# Dependence of the band gap of LaBr2 (P6_3/mmc) on pressure

Sought: the pressure that gives LaBr2 (P6_3/mmc) a band gap of 0.80 eV ± 0.01 eV. Method: r2SCAN+rVV10. Program: the unnamed code. Calculations are available only at 0, 0.3, 0.7, 1.5, 3 and 5 GPa.

The first run, at 3 GPa, gives 0.69 eV. The value falls short of the target. One run does not show which way to go, so the next is at 0.3 GPa, giving 0.78 eV.

A straight line through the last two runs reaches the target at about -0.30 GPa. The nearest available setting is 0 GPa, which gives 0.80 eV. This is within the tolerance of the target, and the search ends.